At which pressure does the density of YSc2Al2GaN6 (C2) reach 4.93 g/cm³, within 0.01 g/cm³? We answer this with PBE calculations in VASP. The calculations can be set up for the following settings and no others: 0, 2, 4 and 6 GPa.

At 0 GPa, the first calculation yields 4.89 g/cm³. It is known that pressure raises the density. The value so far is too low, so the next run uses 4 GPa, with a result of 5.00 g/cm³. The linear estimate from the last two runs is about 1.5 GPa. We use the closest setting, 2 GPa, and get 4.95 g/cm³. No available setting meets the target of 4.93 g/cm³. It lies between the results for the neighbouring settings 0 GPa and 2 GPa, but both miss the tolerance. The best of the two is 2 GPa, which gives 4.95 g/cm³. Linear interpolation places the target near 1.3 GPa.

The table gives each of these runs in the order in which they were carried out.

| pressure (GPa) | density (g/cm³) |
|---|---|
| 0 | 4.89 |
| 4 | 5.00 |
| 2 | 4.95 |